## A target band gap among crystals of four elements

Let's search 11 crystals of four elements for one whose band gap comes to 1.24 eV, within 0.10 eV, calculating one candidate at a time with PBEsol in GPAW. Just so it's clear where the structures come from, they had been relaxed with PBE beforehand, not with the method used for these values.

Each candidate comes with a known mean atomic mass:

```json
[
  {"candidate": "TiTaAl9Mo (Fmm2)", "mean atomic mass (u)": 47.30},
  {"candidate": "Zn2HgSeS2 (P3m1)", "mean atomic mass (u)": 79.07},
  {"candidate": "BaHf2SnO6 (P4/mmm)", "mean atomic mass (u)": 70.90},
  {"candidate": "ZrTiPb2O6 (I4/m)", "mean atomic mass (u)": 64.95},
  {"candidate": "KLiZrS3 (Cmcm)", "mean atomic mass (u)": 38.91},
  {"candidate": "Li2TaNbO6 (C2/m)", "mean atomic mass (u)": 38.37},
  {"candidate": "ZnCdHgTe3 (P3m1)", "mean atomic mass (u)": 126.86},
  {"candidate": "Bi4PClO4 (C2/m)", "mean atomic mass (u)": 96.63},
  {"candidate": "ZnCdTeSe (R3m)", "mean atomic mass (u)": 96.09},
  {"candidate": "PdPtSiGe (Pmn2_1)", "mean atomic mass (u)": 100.55},
  {"candidate": "LaFeBi2O6 (R3)", "mean atomic mass (u)": 70.87}
]
```

We can lean on earlier results here. For crystals of four elements, a higher mean atomic mass mostly comes with a smaller band gap. First up is TiTaAl9Mo, at 0.00 eV. This undershoots. The search turns to Li2TaNbO6, whose mean atomic mass is lower at 38.37 u. The result is 3.65 eV. Taking a straight line through the last two results, the target lands at a mean atomic mass near 44.27 u, so we try KLiZrS3, at 38.91 u, and get 1.27 eV. So this is the crystal we were looking for.